Minimum optical phonon frequency of Re (hcp) as a function of pressure

The question is at which pressure the minimum optical phonon frequency of Re (hcp) comes to 95.6 cm⁻¹ to within 0.9 cm⁻¹. It is answered by calculations with PBE in Quantum ESPRESSO. Calculations can be carried out at the following settings only: 0, 2, 4, 6 and 8 GPa.

At 0 GPa the first result is 85.7 cm⁻¹. Since the result at the extreme setting was already too low, the search continues on the one remaining side with 2 GPa, which gives 91.1 cm⁻¹. On a linear estimate the target lies at about 3.7 GPa. Of the settings available, 4 GPa is nearest. It gives 95.8 cm⁻¹. That lies within the tolerance, and no further runs are needed.